Using PBE in VASP, we calculate the formation energy of 10 crystals that contain zirconium one at a time until one lies within 0.100 eV/atom of -0.657 eV/atom. The following table gives the mean nearest-neighbour distance of the candidates, taken from earlier calculations.

```
candidate            mean nearest-neighbour distance (Å)
MgZr4AlC2 (P-6m2)                                  2.517
ZrNbCN (Pmmm)                                      2.254
Zr3HfO8 (P1)                                       2.091
ZrSi4GeN8 (I-4)                                    1.777
ZrNi2 (cubic Laves)                                2.606
ZrHf2TiO8 (Cmm2)                                   2.034
Zr3HfTi4Si8 (Pmm2)                                 2.661
ZrHfNi6 (P-6m2)                                    2.528
Sr2ZrRuO6 (Pmm2)                                   2.176
Ba2ZrMnO6 (P4/mmm)                                 2.167
```

Within crystals that contain zirconium, earlier results show that the formation energy is mostly higher when the mean nearest-neighbour distance is larger. Candidates are chosen with this in mind. For Ba2ZrMnO6, the first candidate, the calculation gives -2.724 eV/atom. We need a higher value and therefore a larger mean nearest-neighbour distance. The next candidate, Zr3HfTi4Si8 (2.661 Å), yields -0.507 eV/atom. A straight line through the last two results puts the target at a mean nearest-neighbour distance of about 2.628 Å. Of those left, ZrNi2 comes nearest (2.606 Å), and it gives -0.421 eV/atom. ZrNi2 went the wrong way relative to the target. The mean nearest-neighbour distance does not tell the whole story, so the search continues. We need a lower value and therefore a smaller mean nearest-neighbour distance. The next candidate, ZrHfNi6 (2.528 Å), yields -0.504 eV/atom. Since the value is above the target, the next choice is MgZr4AlC2, whose mean nearest-neighbour distance is smaller at 2.517 Å. The result is -0.606 eV/atom. This crystal meets the target of -0.657 eV/atom, and the search stops here.